So, for HfTi3Si3Ge (Pm), we're looking for the biaxial strain in the (010) plane where the strain normal to the plane comes out at 1.16 %, within 0.10 %. Each run is a PET-OMAD-S calculation in UPET 0.3.1. Before guessing, remember that the setting can only be -1.6, -0.8, +0.8 and +1.6 %, because those are the runs we are able to do.

Our first run is at -0.8 %, and it returns 0.64 %. With the value too low, and given that a crystal that is stretched in a plane usually gets thinner across it, the next setting to try is -1.6 %. It gives 1.19 %. That is within the tolerance, so we stop.